### Finding a crystal with a given maximum gap near the Fermi level among point defects in crystals that contain carbon

I search 9 point defects in crystals that contain carbon for a maximum gap near the Fermi level of 2.3 eV, within 0.1 eV, calculating each candidate in turn with PBE in GPAW. For each candidate, the distance to the site's neighbours from earlier calculations is:

```
candidate  crystal structure                                                               defect  mean distance to neighbours (Å)
LiC                     Immm  Al-doped, −1.5% biaxial strain in the (100) plane, cell of 32 atoms                            1.836
Ga2CS                   P3m1                     5.56% Cd, +2% biaxial strain in the (0001) plane                            2.289
Si5GeSnC5                 R3                                           In-doped, cell of 24 atoms                            2.172
SiC                 wurtzite                                           Ga-doped, cell of 36 atoms                            2.035
Si7SnC8                   Cm                                                             7.14% Bi                            2.210
GeC              zinc blende                                            N-doped, cell of 32 atoms                            2.035
GeSnC2                  P3m1                                                             12.5% Sb                            2.177
ZrSiC2                P6_3mc                                           Bi-doped, cell of 32 atoms                            2.264
GeSiC2                 P-4m2                                           Sb-doped, cell of 32 atoms                            2.100
```

For point defects in crystals that contain carbon, earlier results link a larger distance to the site's neighbours to a lower value of maximum gap near the Fermi level in most cases. I pick candidates with this in mind.

First I calculate Si7SnC8 with 7.14% Bi and get 1.3 eV.

That is too low, so I take a crystal with a smaller distance to the site's neighbours next: Ga-doped SiC, whose distance to the site's neighbours is 2.035 Å. It gives 2.3 eV.

The result lies within the tolerance, so this crystal is the one sought.